Screening of sheets that contain tellurium for a target electron affinity

The aim was to identify, among 10 sheets that contain tellurium, a crystal whose electron affinity equals 3.6 eV to within 0.1 eV. Calculations at the r2SCAN level were run with VASP 6.6.1 for one candidate at a time. The crystal structures had been relaxed beforehand with rev-vdW-DF2. From earlier calculations, the following values of band gap are available for the candidates.

| candidate | form | band gap (eV) |
|---|---|---|
| PbSb2Te4 | single layer | 1.03 |
| GeSb2Te4 | 2 layers | 0.40 |
| GeSnSb4Te8 | single layer | 0.69 |
| CrGeTe3 | 2 layers | 0.62 |
| WTe2 | 3 layers | 1.03 |
| GeBi2Te4 | 2 layers | 0.85 |
| WMoTe4 | single layer | 1.20 |
| MoTe2 | parallel, Te over Te | 1.17 |
| CrSiTe3 | single layer | 0.84 |
| SnSb2Te4 | 2 layers | 0.46 |

Among sheets that contain tellurium, a larger band gap has mostly been found together with a smaller electron affinity in earlier results. The choice of the next candidate is guided by this.

1. The calculations began with PbSb2Te4, whose electron affinity came out as 4.2 eV.
2. A result above the target was obtained, so WMoTe4 was selected, having a larger band gap of 1.20 eV. The calculation gave 3.7 eV.

The target of 3.6 eV is thus met within the tolerance, and the search is concluded after two runs.